The pressure is sought at which Li2TiWO6 (R3) has a volume per atom of 9.848 Å³, with a tolerance of 0.040 Å³. Calculations with PBEsol in VASP decide the question. Runs can be performed at 0, 3, 6 and 9 GPa, and at no other setting.

The first run, at 9 GPa, gives 9.623 Å³. The current result is too low, and pressure lowers the volume per atom. The search therefore moves to 3 GPa. Result: 10.127 Å³.

From the last two runs a linear estimate gives about 6.3 GPa, so the next run is at 6 GPa, the nearest setting to it. It returns 9.856 Å³. The result lies within the tolerance, so the search ends here.

The following table lists each run described above, in the order performed.

| pressure (GPa) | volume per atom (Å³) |
|---|---|
| 9 | 9.623 |
| 3 | 10.127 |
| 6 | 9.856 |